The density is to be 7.737 g/cm³, within 0.200 g/cm³, for one of 11 crystals of space group Pmc2_1 that contain silicon. Candidates are calculated singly with r2SCAN, using VASP.

For every candidate the mean atomic mass is known in advance:

```
candidate,mean atomic mass (u)
ZrNiSi2,51.52
HfWSi2,104.62
TiSiO4,23.32
NbWSi2,83.23
TiWSi2,71.97
TiTaSi2,71.25
ZrNbSi2,60.08
Si3Ge,39.22
ZrWSi2,82.81
VIrSi2,74.83
YTaSi2,81.51
```

In earlier results for crystals of space group Pmc2_1 that contain silicon, the mean atomic mass and density mostly rise together, a higher mean atomic mass going with a higher density. This shapes the choice.

The first candidate is NbWSi2. Its density comes out at 9.380 g/cm³. The value is too high. Moving to a lower mean atomic mass, TiTaSi2 (71.25 u) gives 7.930 g/cm³. This is the crystal we were looking for, so the search ends here.